Finding a crystal with a chosen transverse speed of sound among crystals of space group C2/m that contain molybdenum

Which of 8 crystals of space group C2/m that contain molybdenum has a transverse speed of sound of 2.84 km/s, within 0.06 km/s? To answer this, candidates are calculated one after another with PET-OMat-S in UPET. For each candidate, the mean nearest-neighbour distance was already available from earlier calculations:

| candidate | mean nearest-neighbour distance (Å) |
|---|---|
| Ta5MoC6 | 2.2081 |
| FeMoB8 | 1.8177 |
| Zr2TaMoC4 | 2.2538 |
| MgAlMo4 | 2.6802 |
| W2MoSi4Ge2 | 2.6202 |
| VMo3N2 | 2.0499 |
| ZrHf2MoC4 | 2.2636 |
| W5Mo2 | 2.7497 |

The choice was guided by earlier results for crystals of space group C2/m that contain molybdenum, among which those with a larger mean nearest-neighbour distance mostly have a lower transverse speed of sound.

1. Starting with VMo3N2, the calculated transverse speed of sound is 3.78 km/s.
2. Too high, so a crystal with a larger mean nearest-neighbour distance is tried: ZrHf2MoC4, at 2.2636 Å, which gives 4.16 km/s.
3. ZrHf2MoC4 moves the result away from the target instead of closer, so other factors besides the mean nearest-neighbour distance matter. The search goes on. Since the value is too high, the next candidate is MgAlMo4, with a larger mean nearest-neighbour distance of 2.6802 Å. Its result is 2.88 km/s.

This crystal meets the target within the tolerance, which ended the search after three runs.